Suppose we need the density of CaZn2Sb2 (P-3m1) to be 5.607 g/cm³, within 0.030 g/cm³. We find the pressure that achieves this by calculating with r2SCAN in VASP 6.6.1 at one setting after another. Keep in mind that the search is limited to the settings 0, 1.5, 3 and 6 GPa, because runs can only be carried out at these.

We begin at 6 GPa and obtain 5.933 g/cm³. The result so far is too high. Since pressure raises the density, the next setting should lie on the side that corrects this, so we ran 3 GPa, which gave 5.684 g/cm³.

Assuming the result changes linearly through the last two runs, the target lies at about 2.1 GPa. Using the nearest possible setting, 1.5 GPa, we obtain 5.541 g/cm³. The target of 5.607 g/cm³ falls between the results of the neighbouring settings 1.5 GPa and 3 GPa. Because neither result is within the tolerance and there is nothing in between to try, the search ends here. The closest result, 5.541 g/cm³, comes from 1.5 GPa. A straight-line estimate between the two gives about 2.2 GPa.

All runs mentioned so far appear below, listed in the order they were made.

\begin{tabular}{lr}
\hline
pressure (GPa) & density (g/cm³) \\
\hline
6 & 5.933 \\
3 & 5.684 \\
1.5 & 5.541 \\
\hline
\end{tabular}